Selecting from crystals of space group C2/m by minimum direct gap

Aim of this series: pick out, from 13 crystals of space group C2/m, a crystal with a minimum direct gap of 2.58 eV within 0.20 eV, calculating one candidate at a time with GLLB-SC in GPAW. Geometry: relaxed with LDA prior to the calculations recorded here.

The mean atomic mass of each candidate was already known:

| candidate | mean atomic mass (u) |
|---|---|
| TiO2 | 27 |
| Pb4Te2SeS | 149 |
| HfSi3O8 | 33 |
| Si3GeO8 | 24 |
| Si3SnO8 | 28 |
| AlInCu2O4 | 42 |
| Sc3GaIn2N6 | 43 |
| YSc3In2N6 | 45 |
| Ga2O3 | 37 |
| ScInCu2O4 | 44 |
| Pb3TeSe2 | 151 |
| Al2O3 | 20 |
| Sc3AlIn2N6 | 40 |

Earlier results for crystals of space group C2/m showed that those with a higher mean atomic mass mostly had a smaller minimum direct gap. This guided the choice of candidates.

1. Started with Si3SnO8, which gave 6.28 eV.
2. Result too high. Moved to a higher mean atomic mass with YSc3In2N6 (45 u): 2.13 eV.
3. A linear estimate gave a mean atomic mass of about 43 u for the target. Among the remaining crystals, Sc3GaIn2N6 (43 u) came nearest. It gave 1.73 eV.
4. Against the rule of thumb, the value for Sc3GaIn2N6 moved further from the target. So the mean atomic mass was not the only factor, and the search continued. Result too low. Moved to a lower mean atomic mass with HfSi3O8 (33 u): 6.62 eV.
5. Too high, so a crystal with a higher mean atomic mass was taken next: AlInCu2O4 (mean atomic mass 42 u). It gave 2.66 eV.

Its result lay within the tolerance, so this was the crystal looked for. The search ended after five runs.